**Searching crystals that contain arsenic for a target minimum direct gap**

Target: a minimum direct gap of 7.606 eV, within 0.060 eV, among 11 crystals that contain arsenic. Candidates are computed one by one using GLLB-SC in GPAW 26.7.0. Relaxation of the structures was done earlier with r2SCAN. Known values of the mean atomic mass for the candidates:

```
candidate	structure	mean atomic mass (u)
B3As2P	Imm2	35.5
AlInAsP	P3m1	61.9
Ga2InAs2P	Imm2	72.5
Al3InAs2P2	Pmm2	50.9
GaAlAs2	R3m	61.6
Ga3AlAs4	I-42m	67.0
Ga2InAs3	Cmc2_1	79.8
ZnSiAsP	Cc	49.8
B3AsO6	C2	20.3
AlGaSbAs	P3m1	73.3
Al3GaSb2As2	Pm	68.0
```

For crystals that contain arsenic, earlier results mostly pair a higher mean atomic mass with a smaller minimum direct gap, and this guides the search. First up is Al3InAs2P2: 2.343 eV. Since the value is too low, we pick B3AsO6 with its lower mean atomic mass (20.3 u) and obtain 7.580 eV. That matches 7.606 eV within tolerance, and this crystal is the one looked for, found after two runs.